### Selecting one of the films that contain iron by its maximum atomic spin moment

The search covers 11 films that contain iron. The goal is a maximum atomic spin moment within 0.1 μB of 1.8 μB, computed with PBEsol in Quantum ESPRESSO 7.5 for one candidate after another. Known mean nearest-neighbour distances from earlier calculations, one per candidate:

```
candidate      crystal structure                    film  mean nearest-neighbour distance (Å)
FeCoB2(010)               Pmc2_1                  11.7 Å                                1.925
FeNi2(001)                  P2/m                  18.1 Å                                2.440
Fe2Ni(110)                  Cmme                   3.5 Å                                2.290
MnFeCo2(010)                Imm2                   8.0 Å                                2.381
MnFe2Co2(001)               C2/m                  13.3 Å                                2.383
Fe3Pd(110)                 Fm-3m                   4.1 Å                                2.424
Fe2CoNi2(110)               I4mm                   3.5 Å                                2.371
Fe5Co2(110)                 C2/m                   7.7 Å                                2.366
FeCo2Ru(010)                   –  8 Å, Ru at the surface                                2.400
FeB(110)                I4_1/amd                   5.1 Å                                1.918
FeNi(110)                 P4/mmm                   8.7 Å                                2.442
```

Earlier calculations on films that contain iron show mean nearest-neighbour distances and maximum atomic spin moments rising mostly together: a larger mean nearest-neighbour distance tends to come with a larger maximum atomic spin moment. The search relies on this.

The first candidate is FeCoB2(010), with a maximum atomic spin moment of 2.0 μB.

To bring the value down, the next choice has a smaller mean nearest-neighbour distance: FeB(110), with 1.918 Å, giving 1.9 μB.

With this result, the crystal fits the target of 1.8 μB, and no further candidates are needed. The search took two runs.